Sought is the one among 12 crystals of space group R3m whose effective hole mass equals 0.25 mₑ within 0.01 mₑ. Each candidate is calculated in turn with PBE+D3(BJ) using CP2K. Geometries come from an earlier relaxation with PBE. The table below lists the band gap of each candidate, taken from earlier calculations.

| candidate | band gap (eV) |
|---|---|
| ZnCd3TeSe3 | 0.500 |
| Al2AsP | 1.462 |
| Al5Sb2P3 | 0.457 |
| ZnCd3Te3Se | 0.562 |
| Zn5Te2Se2S | 0.355 |
| MgCd4Se5 | 0.710 |
| Al2In3P5 | 1.158 |
| SnC | 1.423 |
| Al4GaAs5 | 1.133 |
| Zn3GaInO6 | 0.938 |
| Al3In2As3P2 | 0.716 |
| GaIn4P5 | 0.348 |

In earlier results for crystals of space group R3m, those with a larger band gap were mostly the ones with a larger effective hole mass. This is used to pick the next candidate.

Starting with Al4GaAs5, the calculation gives 0.19 mₑ.

For Al2In3P5, chosen for its larger band gap of 1.158 eV after a result that was too low, the calculation gives 0.22 mₑ.

Too low. Moving to a larger band gap, the next choice is SnC (1.423 eV), which yields 0.26 mₑ.

The target of 0.25 mₑ is met within the tolerance by this crystal, and no further candidates are needed.